For Mg2ZnO3 (C2/m), I searched for the biaxial strain in the (010) plane that gives a band gap of 3.09 eV, within 0.01 eV. The runs used PBEsol in SIESTA 5.4.2. Any run would have to use one of -3, -2, -1 and 0 %.

The first run, at 0 %, gives 3.01 eV.

My first run sat at the very end of the available settings. Its value came out too low. So the search can only move in one direction. I ran -1 % next. The result is 3.09 eV. This one is within the tolerance. The search is finished.